This search looks for the pressure that gives Sc3GaN4 (Pmm2) a lattice parameter b of 4.444 Å, within 0.003 Å. All runs use SevenNet-l3i5 in SevenNet 0.13.0. Calculations can be done for 0, 2, 4 and 8 GPa and for no other settings.

First setting 0 GPa. The value comes out as 4.509 Å. The result is too high. From physics, pressure usually shortens the lattice parameters. That points to 2 GPa as the next setting. 2 GPa gives 4.492 Å. A straight line through the last two runs reaches the target at about 7.6 GPa. The nearest available setting is 8 GPa. It gives 4.444 Å. Target met: 8 GPa gives 4.444 Å. Runs made: three runs.